We look for the biaxial strain in the (010) plane that gives ZnSiN2 (Pna2_1) a volume per atom of 10.42 Å³, within 0.03 Å³. Each run is a PET-MAD-S 1.6 calculation in UPET. Runs were possible at a fixed set of settings only. These were -2, -1, 0, +1 and +2 %.

We start at 0 %. The result is 10.28 Å³. The search tries +2 % next and gets 10.56 Å³. The reason for this choice is simple. The value was too low, and stretching a crystal usually gives it more volume. Draw a straight line through the last two points. It reaches the target near +1.0 %. At +1 %, the nearest option, the result is 10.42 Å³. That is within the tolerance, and the search ends.